Search over share of O replaced by N for a chosen distance to the site's neighbours of Ta2O5 (Cmmm)

At what share of O replaced by N does the distance to the site's neighbours of Ta2O5 (Cmmm) come to 2.0911 Å within 0.0010 Å? I determined this with PBE calculations in VASP. The available runs cover 0, 5, 10 and 20 % and nothing in between.

The run at 20 % comes out at 2.0979 Å. My first run used a setting at one end of the available range, and the value came out too high. That left only the settings on one side. I ran 10 % next, and it gave 2.0971 Å. The last step went the right way but not far enough, so I go further, to 5 %. It gives 2.0909 Å. This result meets the target within the tolerance, and three runs were enough.